Matching a chosen effective electron mass among crystals of two elements: a worked exercise

Problem: which of 10 crystals of two elements has an effective electron mass of 0.52 mₑ, within 0.03 mₑ? We calculate the effective electron mass one candidate at a time, with GLLB-SC in GPAW 26.7.0. All crystal structures had been optimized with rev-vdW-DF2 before the calculations.

The table lists the band gap of each candidate. These values come from earlier calculations.

\begin{tabular}{lrr}
\hline
candidate & structure & band gap (eV) \\
\hline
PbI2 & R-3m & 3.72 \\
BN & P6\_3/mmc & 6.35 \\
GeC & P6\_3/mmc & 1.53 \\
GeO & Cmc2\_1 & 3.22 \\
SnO & Cmc2\_1 & 2.56 \\
MoS2 & R3m & 1.40 \\
GeF2 & Pnma & 6.55 \\
Sn5O6 & P2\_1/c & 2.99 \\
SnBr2 & Pnma & 3.90 \\
SnSe & Pnma & 1.13 \\
\hline
\end{tabular}

We can use a trend found in earlier results for crystals of two elements. In these crystals, the effective electron mass is mostly larger where the band gap is larger. That guides our choice. The search begins with GeC, which gives 0.21 mₑ. Too low. Next comes PbI2, with a larger band gap of 3.72 eV. It yields 0.40 mₑ. We are below the target. We therefore move to a larger band gap. The candidate SnBr2 has 3.90 eV and gives 1.02 mₑ. The results so far, together with the rule that guided the search, place the wanted crystal at a band gap between 3.72 eV and 3.90 eV. None of the untried candidates has a band gap in that range. The closest result was that of PbI2, at 0.40 mₑ. The search therefore ends here without a match.